The transverse strain of Pb2O3 (Cmcm) should reach 0.5 % within 0.1 %. The strain along [100] under uniaxial stress is varied to find the point. Method: PBEsol, program: VASP. The available settings are -2, -1, +1 and +2 %. No others can be run.

The search starts at -1 %, which gives 0.2 %.

Current value: too low. Since a crystal that is stretched in one direction usually shrinks across it, the search moves toward -2 %. The run at -2 % gives 0.5 %.

The value is within the tolerance. The target was 0.5 %. Runs made: two runs.